Calculations with PBE in VASP, one candidate at a time, look for a net spin moment per atom of 0.830 μB within 0.050 μB among 9 crystals of space group Pm that contain tin.

The volume per atom of the candidates, from earlier calculations:

```
candidate     volume per atom (Å³)
Ti18Fe5Sn4                    16.8
Mn3Cu2AuSn2                   15.9
Mn3Ni3Sn2                     14.2
CoAg2Sn                       17.4
Mn4Co4Si3Sn                   12.9
CoNi3Ag2Sn2                   15.1
Hf18Co5SiSn3                  19.7
Zr18Co5Sn4                    20.7
Co2Ag3PdSn2                   16.8
```

Earlier results for crystals of space group Pm that contain tin show that a larger volume per atom mostly goes with a smaller net spin moment per atom. This guides the choice of candidates.

The first candidate, Zr18Co5Sn4, gives 0.000 μB. Since the result falls short, the next pick has a smaller volume per atom: Ti18Fe5Sn4 at 16.8 Å³, yielding 0.000 μB. Below the target, so a smaller volume per atom is tried next. Mn4Co4Si3Sn, at 12.9 Å³, gives 1.200 μB. By a straight line through the last two results, the target lies near a volume per atom of 14.1 Å³. Mn3Ni3Sn2, at 14.2 Å³, comes nearest and gives 0.556 μB. Search ended without a match after four runs. The results so far and the search rule place the wanted volume per atom between 12.9 Å³ and 14.2 Å³, but no untried candidate falls in that range. Closest result: Mn3Ni3Sn2, with 0.556 μB.